I look for the strain along [010] under uniaxial stress at which the volume per atom of MoPb2O5 (C2/m) comes to 17.554 Å³, within 0.010 Å³, using r2SCAN in VASP. I could only run the calculations at -2, -1, 0, +1 and +2 %.

I start at 0 %, which gives 17.486 Å³. So far the result is too low, and stretching a crystal usually gives it more volume. I therefore tried +1 % next and got 17.558 Å³. It meets the target of 17.554 Å³ within the tolerance, so I made no further runs. Exactly 17.554 Å³ would correspond to about +0.94 %, interpolated between the runs.